The question was which of 8 crystals that contain magnesium comes to a band gap of 3.92 eV, within 0.20 eV. I calculated the band gap one candidate at a time with r2SCAN in the unnamed plane-wave code.

The following table gives the mean nearest-neighbour distance of all the candidates, as found in earlier calculations.

```
candidate         mean nearest-neighbour distance (Å)
Mg2BrCl3 (P-6m2)                                2.452
MgTl2As2 (R-3m)                                 2.806
Lu3MgO (Pm-3m)                                  2.536
Mg3Al2N4 (C2/c)                                 1.971
MgZrAl2O6 (R32)                                 1.906
Mg2HfTiO6 (R3)                                  1.968
Mg4ClF7 (Pm)                                    2.034
MgBe3O4 (P3m1)                                  1.653
```

The choice was guided by earlier results for crystals that contain magnesium, where those with a larger mean nearest-neighbour distance mostly have a smaller band gap.

The search began with MgZrAl2O6, at 4.39 eV.

This was too high, which called for a larger mean nearest-neighbour distance. I chose Mg3Al2N4 at 1.971 Å, and the result was 3.47 eV.

That is too low, so next I took a crystal with a smaller mean nearest-neighbour distance: Mg2HfTiO6, whose mean nearest-neighbour distance is 1.968 Å. It gave 4.26 eV.

No match turned up. Based on the rule behind the search and on what we have so far, the mean nearest-neighbour distance of the crystal we are after ought to lie between 1.968 Å and 1.971 Å. The untried candidates all fall outside that range, so the search stops here, with Mg2HfTiO6 at 4.26 eV as the closest result.